**Searching crystals that contain mercury for a target longitudinal speed of sound**

Among 13 crystals that contain mercury, we look for one with a longitudinal speed of sound of 3.706 km/s, to within 0.040 km/s. Candidates are calculated one after another with Stillinger-Weber in LAMMPS 22 Jul 2025. Before the search, the volume per atom of each candidate is known from previous calculations, as listed below.

| candidate | structure | volume per atom (Å³) |
|---|---|---|
| ZnHg3Te4 | P-43m | 32.309 |
| CdHg2Te2S | Imm2 | 30.585 |
| Zn3HgSe4 | Cm | 23.998 |
| Cd3HgTeSe2S | Cm | 28.479 |
| ZnCd2Hg3Te6 | P3m1 | 32.795 |
| CdHg2SeS2 | Cmc2_1 | 25.965 |
| Zn5Hg2Te6Se | Imm2 | 28.913 |
| ZnHg5SeS5 | P2 | 24.659 |
| ZnHgSeS | Pmm2 | 23.928 |
| Cd7HgSe8 | P3m1 | 27.738 |
| Hg6Te3Se2S | P3m1 | 30.217 |
| Zn2CdHg3Se6 | P3m1 | 26.102 |
| Hg5TeSe4 | I-4m2 | 29.200 |

Guide for the search: in earlier results for crystals that contain mercury, a larger volume per atom mostly came with a lower longitudinal speed of sound. For the first candidate, CdHg2Te2S, the result is 3.154 km/s. Too low, so we move to a smaller volume per atom. For Zn2CdHg3Se6, with 26.102 Å³, the result is 3.532 km/s. From a straight line through the two latest results, the target lies at a volume per atom of roughly 24.038 Å³. We take Zn3HgSe4, with 23.998 Å³, and obtain 4.098 km/s. The linear estimate from the last two results places the target near a volume per atom of 25.455 Å³. The closest candidate left is CdHg2SeS2 (25.965 Å³), which yields 3.726 km/s. The match is within the tolerance, so the search over crystals is complete.